**Computational screening of crystals that contain aluminium by maximum zone-centre phonon frequency without LO shift**

The aim is a maximum zone-centre phonon frequency without LO shift of 490.9 cm⁻¹ (within 20.0 cm⁻¹) among 10 crystals that contain aluminium. PBE calculations in GPAW treat one candidate at a time. From earlier calculations, the mean nearest-neighbour distance of every candidate is already known and is given in the following table.

```
candidate	structure	mean nearest-neighbour distance (Å)
GaAlAs2	P3m1	2.49
TaAlSn2O6	P4/mmm	2.09
AlGaAu	half-Heusler	2.65
YAlO3	P3m1	1.96
Al2S3	R-3c	2.39
HgAl2Se4	spinel	2.61
Sc3AlGe	Pm-3m	2.72
Ti2AlGa	Pmmm	2.81
Al2SbP	R3m	2.47
AlInBiP	Pmm2	2.58
```

For crystals that contain aluminium, earlier results show that a larger mean nearest-neighbour distance mostly goes with a lower maximum zone-centre phonon frequency without LO shift. This trend guides the choice of the next candidate.

We begin with AlInBiP, obtaining 334.4 cm⁻¹.

Next is Al2S3, whose mean nearest-neighbour distance of 2.39 Å is smaller. Its result is 395.6 cm⁻¹.

From a straight line through the two latest points, the target lies near a mean nearest-neighbour distance of 2.09 Å. We calculate TaAlSn2O6, at 2.09 Å, and obtain 718.6 cm⁻¹.

Combining the completed calculations with the search criterion places the mean nearest-neighbour distance of the sought crystal between 2.09 Å and 2.39 Å. None of the untested candidates lies within this window. Among the crystals computed so far, Al2S3 came closest, with 395.6 cm⁻¹.